**Crystals of space group R-3 that contain oxygen: screening by band gap**

This entry looks for a band gap of 2.689 eV, to within 0.200 eV, among 11 crystals of space group R-3 that contain oxygen, calculating one candidate at a time with PBE in VASP.

Earlier calculations already give the formation energy of every candidate, listed below.

```json
[
  {"candidate": "Cs2LiOs2O6", "formation energy (eV/atom)": -1.2002},
  {"candidate": "Li2NbBiO6", "formation energy (eV/atom)": -1.8937},
  {"candidate": "K2LiOs2O6", "formation energy (eV/atom)": -1.2464},
  {"candidate": "NbCu2SbO6", "formation energy (eV/atom)": -1.4480},
  {"candidate": "Na2MgC2O6", "formation energy (eV/atom)": -1.9141},
  {"candidate": "MnFeO3", "formation energy (eV/atom)": -1.5261},
  {"candidate": "La2HfPbO6", "formation energy (eV/atom)": -2.9573},
  {"candidate": "Sc4Zr3O12", "formation energy (eV/atom)": -3.4322},
  {"candidate": "AlIn3O6", "formation energy (eV/atom)": -1.8579},
  {"candidate": "Rb2LiOs2O6", "formation energy (eV/atom)": -1.2103},
  {"candidate": "Y6WO12", "formation energy (eV/atom)": -3.3731}
]
```

Earlier results for crystals of space group R-3 that contain oxygen show that those with a higher formation energy mostly have a smaller band gap. This guides the choice among the candidates. First candidate: MnFeO3, with a band gap of 0.000 eV. The result lies below the target, so the search moves to a lower formation energy. La2HfPbO6, at -2.9573 eV/atom, gives 2.571 eV. This is the crystal we were looking for, so the search stops here.